Among 10 crystals that contain tantalum, one is sought whose phonon-limited resistivity at 300 K equals 4.68 μΩ cm within 1.00 μΩ cm. Each candidate is calculated in turn with PBEsol in the unnamed plane-wave code. Earlier calculations give the Drude plasma energy of each candidate, as listed in the following table.

| candidate | Drude plasma energy (eV) |
|---|---|
| ZrTaSi (P4/nmm) | 4.15 |
| Zr2TaC2N (P3m1) | 5.41 |
| TaCo2Ir (P4/mmm) | 4.53 |
| TaCo2Cu (P4/mmm) | 2.79 |
| TaW2Mo (Heusler) | 7.28 |
| TaSiC2 (P3m1) | 3.87 |
| TaNbVC2 (R3m) | 4.83 |
| Ta3Mo2 (R-3m) | 6.07 |
| Ta3W (Fm-3m) | 8.56 |
| TaSb2 (I4/mcm) | 4.35 |

Among crystals that contain tantalum, a higher Drude plasma energy has mostly gone with a lower phonon-limited resistivity at 300 K in earlier results, and the search makes use of this.

The first calculation is made for Zr2TaC2N and yields 30.24 μΩ cm. This is too high, so the next candidate should have a higher Drude plasma energy: TaW2Mo, with 7.28 eV. It gives 5.04 μΩ cm. Since this result is within the tolerance of the target value, the search among the candidates is complete.